Matching a required Fermi velocity among crystals that contain zirconium

Here the task is to find, among 9 crystals that contain zirconium, a crystal with a Fermi velocity of 2.419 ×10⁵ m/s, within 0.200 ×10⁵ m/s. The Fermi velocity is calculated in FLEUR MaX-R8.1 with LDA+SOC, candidate by candidate. Relaxation of the crystal structures had been done with PBEsol before the present calculations. Below, each candidate is listed with its mean atomic mass, which is already known.

| candidate | structure | mean atomic mass (u) |
|---|---|---|
| ZrNbCN | P4/mmm | 52.5 |
| ZrN | NiAs type | 52.6 |
| ZrN | rock salt | 52.6 |
| ZrCu | CsCl type | 77.4 |
| ZrAu2 | I4/mmm | 161.7 |
| ZrTaN2 | P-3m1 | 75.0 |
| ZrRu | CsCl type | 96.1 |
| ZrAg2 | I4/mmm | 102.3 |
| ZrCd2 | I4/mmm | 105.3 |

Earlier results for crystals that contain zirconium show that those with a higher mean atomic mass mostly have a lower Fermi velocity. This relation guides the choice among the candidates.

The first candidate is ZrCu, whose Fermi velocity comes out as 3.012 ×10⁵ m/s.

Since the value is too high, ZrRu is chosen next for its higher mean atomic mass of 96.1 u. It yields 6.263 ×10⁵ m/s.

Contrary to the rule of thumb, the result for ZrRu moved away from the target. The mean atomic mass does not settle the matter, so further candidates follow. Since the value is too high, ZrAu2 is chosen next for its higher mean atomic mass of 161.7 u. It yields 2.434 ×10⁵ m/s.

With this result the search is complete after three runs, and this crystal is the one sought.